Finding the biaxial strain in the (001) plane at which Be2Cd3Se4S (I-4m2) reaches the wanted minimum direct gap

At what biaxial strain in the (001) plane does Be2Cd3Se4S (I-4m2) reach a minimum direct gap of 1.868 eV, to within 0.010 eV? I run G0W0@PBEsol calculations in VASP to answer that. For the structures, I rely on relaxations done with HSE06 before the present calculations. The available runs cover -3, -1.5, 0, +1.5 and +3 %, with nothing in between.

The first run, at 0 %, gives 1.815 eV. Too low so far, and one point does not show which way to move. A second run at -1.5 % gives 1.743 eV. The linear estimate from the last two runs puts the target at about +1.1 %. At +1.5 %, the closest setting I can use, the value is 1.869 eV. So +1.5 % does it, with 1.869 eV, after three runs.

Here are all of those runs in one table, in the order I made them.

| strain (%) | minimum direct gap (eV) |
|---|---|
| 0 | 1.815 |
| -1.5 | 1.743 |
| 1.5 | 1.869 |